Here, 13 crystals of four elements are candidates, and the task is to find one whose elastic constant C11 is 338 GPa, within 20 GPa. Elastic constant C11 is calculated for each in turn with LDA in the unnamed plane-wave code.

For the candidates, earlier calculations provide the mean nearest-neighbour distance listed here.

| candidate | mean nearest-neighbour distance (Å) |
|---|---|
| LaScAl2O6 (P4/mmm) | 1.962 |
| Mn6ZnGeC2 (P4/mmm) | 2.007 |
| Zn8SiGe2Sn (I4/mmm) | 2.501 |
| ZnCo6GeC2 (P4/mmm) | 1.966 |
| Ca2TiRuO6 (P4/mmm) | 2.048 |
| Mg3Zn2CdSe6 (P3m1) | 2.482 |
| Sr2TiNbO6 (P4/mmm) | 2.116 |
| Mn6NiIrN2 (P4/mmm) | 1.972 |
| Zn6TeSe3S2 (P3m1) | 2.369 |
| GaInSeS (R3m) | 2.470 |
| MgZn4CdSe6 (P3m1) | 2.445 |
| ZnCr6GeC2 (P4/mmm) | 2.036 |
| TiTaNbC3 (P3m1) | 2.176 |

Among crystals of four elements, a larger mean nearest-neighbour distance has mostly gone with a lower elastic constant C11 in earlier results. The search uses this as a guide.

1. The search begins with ZnCr6GeC2, which gives 528 GPa.
2. Sr2TiNbO6 follows, as its mean nearest-neighbour distance of 2.116 Å is larger and the last result was too high. The result is 338 GPa.

With the target of 338 GPa met within the tolerance, this crystal is the one that was looked for.